Here the biaxial strain in the (100) plane is varied until the calculated in-plane stress of Zr3HfO8 (Pmm2) lies within 0.40 GPa of 3.67 GPa. All runs use PET-OMat-S in UPET 0.3.1. Calculations are limited to a fixed set of settings, namely -2, -1, +1 and +2 %.

At +1 %, the starting point, the result is 2.45 GPa. It is known that more stretching needs more tensile stress. With the value so far too low, the workflow continues on the side this indicates and calculates +2 %, which yields 4.43 GPa. The settings +1 % and +2 % are neighbours among those available, and the target of 3.67 GPa lies between their results, yet neither result falls within the tolerance. The closest is +2 %, with 4.43 GPa. A straight line between the two results reaches the target at about +1.6 %.